**Searching among iron-doped crystals that contain silicon for a wanted substitution energy**

In this part I wanted to find out which of 10 iron-doped crystals that contain silicon has a substitution energy of 0.602 eV, within 0.100 eV. I calculated the substitution energy for one candidate at a time with PBEsol in the unnamed plane-wave code. I started from earlier calculations of the distance to the site's neighbours, which I collected for all candidates in this table:

```
candidate   crystal structure                                                             defect  mean distance to neighbours (Å)
BaSi2                    Pnma                                         Fe-doped, cell of 48 atoms                            2.382
Ni3PdSi4                   Pm                                         Fe-doped, cell of 32 atoms                            2.487
V3Si                    Pm-3n                                         Fe-doped, cell of 32 atoms                            2.679
Ta2Si                  I4/mcm                                         Fe-doped, cell of 24 atoms                            2.553
SiC                    P6_3mc                                         Fe-doped, cell of 48 atoms                            1.887
MnAl2Si              P6_3/mmc                                         Fe-doped, cell of 32 atoms                            2.557
ZnCu2SiTe4              I-42m                                         Fe-doped, cell of 32 atoms                            2.518
Al2SiGeO7                  Cm                                         Fe-doped, cell of 44 atoms                            1.759
PdPtSi2                P2_1/m  Fe-doped, −3% biaxial strain in the (010) plane, cell of 32 atoms                            2.542
Co2Si                    Pnma                                         Fe-doped, cell of 24 atoms                            2.488
```

Among iron-doped crystals that contain silicon, a larger distance to the site's neighbours mostly goes with a lower substitution energy, according to earlier results. This helped me decide which candidate to try.

For Fe-doped MnAl2Si, the first candidate, I got a substitution energy of 0.373 eV.

The value was too low. I therefore picked Fe-doped ZnCu2SiTe4, with a smaller distance to the site's neighbours of 2.518 Å, and got 0.819 eV.

The value was too high. I therefore picked Fe-doped Ta2Si, with a larger distance to the site's neighbours of 2.553 Å, and got 0.621 eV.

This crystal is the one I was looking for, so the search ended there.